### Matching a target volume per atom within crystals that contain hafnium

Which of 9 crystals that contain hafnium has a volume per atom of 21.574 Å³, within 0.400 Å³? Runs with PBEsol in VASP test one candidate at a time.

The table gives the known mean atomic mass of each candidate.

\begin{tabular}{lrr}
\hline
candidate & structure & mean atomic mass (u) \\
\hline
HfTi2C3 & P-3m1 & 52 \\
SrHf2PbO6 & P4/mmm & 75 \\
Hf2VRu2N5 & I4/mmm & 68 \\
HfCrCN & P3m1 & 64 \\
Hf3TiS4 & Fmm2 & 89 \\
Hf2TiCN2 & Imm2 & 74 \\
SrCaZrHfO6 & F-43m & 49 \\
HfNb3Se5O3 & Pmm2 & 75 \\
HfSn & CsCl type & 149 \\
\hline
\end{tabular}

Earlier data on crystals that contain hafnium: mean atomic mass and volume per atom mostly rise together. So a higher mean atomic mass points to a larger volume per atom. This guides the selection.

HfTi2C3 is calculated first. The volume per atom is 10.695 Å³.

The result is too low. Next is a crystal with a higher mean atomic mass: HfSn, with 149 u. It gives 21.403 Å³.

The result is within the tolerance. This crystal is the answer. The search took two runs.